Using rev-vdW-DF2 in VASP, we search for the biaxial strain in the (100) plane at which the volume per atom of Sb2Se3 (Pnma) equals 26.992 Å³ within 0.020 Å³. The settings you can choose from are -2.25, -1.5, -0.75 and 0 %, and nothing in between can be run.

Starting at 0 %, we obtain 27.358 Å³. We move to −1.5 %, since the value so far is too high and stretching a crystal usually gives it more volume. This run gives 27.001 Å³. This is within the tolerance, so the search ends here.